Finding the pressure that gives LuZrAu3Pt (Cm) a chosen lattice parameter b

Using PET-MAD-S 1.6 in UPET, we will search for the pressure at which the lattice parameter b of LuZrAu3Pt (Cm) comes to 3.5052 Å, allowing a deviation of 0.0070 Å. You cannot pick any value you like here. Runs are possible at 0, 4, 8 and 16 GPa, and at no other settings.

At 0 GPa, the first run comes out at 3.5891 Å. So far the value is too high. Since pressure usually shortens the lattice parameters, the next setting should lie on the side this points to, so we try 4 GPa. It gives 3.5452 Å. Next, we draw a straight line through the last two points. It meets the target near 7.6 GPa, so we run at 8 GPa, the closest setting, and get 3.5060 Å. Since this lies within the tolerance, no further runs are needed.